Finding the pressure at which ZnCdSi (P-6m2) reaches a target volume per atom

To find the pressure at which the volume per atom of ZnCdSi (P-6m2) is 18.292 Å³, within 0.100 Å³, I ran a series of calculations with PBE in VASP. The settings open to us are 0, 4, 8 and 12 GPa, and no other values can be run.

My starting point was 0 GPa, and the result there was 19.549 Å³. The value so far was too high, and since pressure lowers the volume per atom, the next setting had to lie on the side that corrects this. I chose 4 GPa, which gave 18.275 Å³. Since this lies within the tolerance, the search was complete after two runs.